# Finding the right biaxial strain in the (0001) plane for a target maximum atomic spin moment in MnS (R-3m)

For MnS (R-3m), I searched for the biaxial strain in the (0001) plane that sets its maximum atomic spin moment to 3.885 μB, within 0.004 μB, using PBEsol in GPAW. The settings available to me were limited to -3.6, -2.4, -1.2 and 0 %.

I began with 0 %, which gives 3.936 μB.

At the edge of the available range, the first setting gives a value above the target. The search is thus restricted to one side. Setting -2.4 % is tried next and yields 3.884 μB.

That meets the target: at -2.4 %, the value is 3.884 μB, after two runs in total.

Interpolated between the runs, the point of exactly 3.885 μB comes at about -2.35 %.